Here there are 9 crystals that contain cadmium, and the goal is the one whose density of states near the Fermi level comes to 0.29 states/eV per atom, within 0.02 states/eV per atom. Each candidate is calculated separately with optB88-vdW, using SIESTA 5.4.2.

From earlier calculations we already know the volume per atom of each candidate, which is listed here:

```
candidate   structure  volume per atom (Å³)
CdSiTe2Se         R3m                 27.39
La2Cd3Pt3        Amm2                 22.78
Cd3Ag2Sn         C2/m                 21.34
Cd3Se2S        I4/mmm                 22.43
CdO         rock salt                 13.49
LuCd        CsCl type                 23.94
La2TlCdAg4     P4/mmm                 23.69
LaCd        CsCl type                 29.66
CdCu2SnO4        I4mm                 12.64
```

Earlier results for crystals that contain cadmium show that a larger volume per atom mostly goes with a higher density of states near the Fermi level, and we use that to pick the next candidate.

We start with La2Cd3Pt3, and its density of states near the Fermi level comes out as 0.57 states/eV per atom.

We're above the target, so we pick Cd3Ag2Sn, whose volume per atom of 21.34 Å³ is smaller. That gives 0.33 states/eV per atom.

The result is too high, so a crystal with a smaller volume per atom comes next: CdO, with a volume per atom of 13.49 Å³. It gives 0.04 states/eV per atom.

If you put the results up on the board next to the rule that guided the search, they say the volume per atom of the crystal we are looking for ought to lie between 13.49 Å³ and 21.34 Å³. When we check the candidates we have not tried yet, though, none of them lands in that range. The nearest result was 0.33 states/eV per atom, which came from Cd3Ag2Sn.